**Lattice parameter c of CdTe (wurtzite) and the pressure required for a given value**

The task is to find the pressure at which CdTe (wurtzite) has a lattice parameter c of 7.450 Å, to within 0.003 Å. The answer is sought through WC calculations in SIESTA. Only the settings 0, 0.5, 1 and 1.5 GPa may be used for the runs.

The first calculation, at 0 GPa, yields 7.518 Å. It is known that pressure usually shortens the lattice parameters. With the current value too high, the appropriate next setting is therefore 1 GPa, giving 7.470 Å. Linear estimation from the last two runs suggests 1.42 GPa. Taking the nearest available setting, 1.5 GPa, one obtains 7.448 Å. This falls within the tolerance of the target, so the search ends.